Goal: among 15 crystals that contain antimony, find one whose band gap is 1.31 eV within 0.06 eV. Method: r2SCAN calculations in VASP, one candidate after another. Before these calculations, the structures had been relaxed with PBEsol, which is a different method.

The mean atomic mass is known for all candidates and is given below.

```
candidate      structure  mean atomic mass (u)
In3Sb2N             P3m1                100.33
Mn2Cu2SbAs          P4mm                 72.27
B3SbAs2             P3m1                 50.67
NbSn2SbO6           Amm2                 54.81
Ca12BiSb3P2O3       Fmm2                 55.48
Ag2AuSb2            Aea2                131.25
NaTlSb2S4           C2/m                 74.89
InNi2CuSb           P3m1                 83.50
K2Hg2BiSb          P-6m2                135.02
Ga2InSb2P          I-4m2                 88.13
SrMg2Sb2           P-3m1                 75.95
AlBSbN              Pmm2                 43.39
K2Li8NbSbO10          P1                 23.11
AlIn2Sb3            P3m1                103.65
Ga4Sb3P            P-43m                 84.39
```

Among crystals that contain antimony, a higher mean atomic mass mostly goes with a smaller band gap, as earlier results show. We use this to choose among the candidates.

First, NbSn2SbO6 is calculated. The result is a band gap of 1.38 eV.

To lower the result, we choose a higher mean atomic mass. The candidate Ca12BiSb3P2O3 (55.48 u) gives 1.35 eV.

This result is within the tolerance, so this is the crystal being sought.